**A screen of crystals that contain germanium for a chosen formation energy**

We search 13 crystals that contain germanium for one with a formation energy of -2.349 eV/atom, within 0.090 eV/atom, computing candidates one by one with r2SCAN in the unnamed code. The table below lists the mean atomic mass of each candidate, which is already known.

| candidate | mean atomic mass (u) |
|---|---|
| TaW3Si4Ge4 (Cm) | 94.6 |
| Ge11Sn3 (Cm) | 82.5 |
| Ge2CO6 (C222) | 28.1 |
| Ge3Pb3Te5S (Pmmm) | 125.8 |
| SiGeO4 (I-4) | 27.5 |
| BaSrGe2O6 (P4/mmm) | 46.6 |
| Ge4TeS3 (R-3m) | 64.3 |
| Sc2GeSe (R-3m) | 60.4 |
| ZnGeO3 (R-3) | 37.2 |
| Ti6Si2Ge (P-62m) | 46.2 |
| Ge8Te4SeS3 (R-3m) | 79.2 |
| GeBiSbTe4 (P2) | 130.5 |
| Hf3TaSiGe (Aem2) | 136.2 |

Guiding the search is a trend seen earlier in crystals that contain germanium, whose members with a higher mean atomic mass mostly show a higher formation energy.

For Ge11Sn3, the first candidate, the result is 0.036 eV/atom. Too high. Moving to a lower mean atomic mass, we try SiGeO4 (27.5 u) and get -2.370 eV/atom. Target met: SiGeO4 yields -2.370 eV/atom, using two runs in total.